At which biaxial strain in the (001) plane does SnO2 (rutile) reach a minimum direct gap of 1.869 eV, within 0.010 eV? We answer this with r2SCAN calculations in VASP 6.6.1. Only the settings -1.5, -1, -0.5 and 0 % are available for runs.

Starting at 0 %, the calculation yields 1.733 eV. Because the first run already sat at one end of the range and came out too low, the search can only move to one side. With -1 %, the result is 1.839 eV.

Next, a linear estimate: about -1.28 %. The nearest available setting is -1.5 %, and it gives 1.893 eV. Neither -1.5 % nor -1 %, which are neighbours among the available settings, gives a result within the tolerance, although 1.869 eV lies between the two. Of these, -1.5 % is closer, with 1.893 eV. A linear estimate places the target near -1.28 %.